For LiAu2 (CdI2 type), the question is which biaxial strain in the (0001) plane gives a maximum zone-centre phonon frequency without LO shift of 404.8 cm⁻¹ within 0.6 cm⁻¹. It is answered with PBEsol calculations, run in the unnamed code. Calculations can be run only at the settings 0, +1.2, +2.4 and +3.6 %, so the answer has to be taken from among these values.

A first run is made at 0 %. It gives 410.6 cm⁻¹. The first run used a setting at one end of the available range, and its result was too high. Only settings on one side of it remain, so the next run uses +1.2 %, which gives 404.4 cm⁻¹. Since this falls within the tolerance, the search is complete after two runs. Interpolated between the runs, the setting that gives exactly 404.8 cm⁻¹ is close to +1.12 %.